**A wanted transverse speed of sound among crystals with the rock-salt structure**

The search is among 11 crystals with the rock-salt structure. The target is a transverse speed of sound of 3.630 km/s, within 0.100 km/s. Calculations are made singly, with SCAN in VASP 6.6.1.

Known values of mean atomic mass are given for all candidates in the following table.

| candidate | mean atomic mass (u) |
|---|---|
| HfN | 96.25 |
| PbTe | 167.40 |
| TaN | 97.48 |
| InN | 64.41 |
| TaC | 96.48 |
| LiF | 12.97 |
| RbF | 52.23 |
| PbSe | 143.09 |
| CsF | 75.95 |
| SnTe | 123.16 |
| ZrN | 52.62 |

Earlier results for crystals with the rock-salt structure show that those with a higher mean atomic mass mostly have a lower transverse speed of sound. This is used to guide the choice. For SnTe, taken first, a transverse speed of sound of 2.148 km/s is found. Too low a value is found. Next comes InN, whose mean atomic mass is lower, at 64.41 u. The result is 3.631 km/s. This is the crystal that was looked for, and the search ends.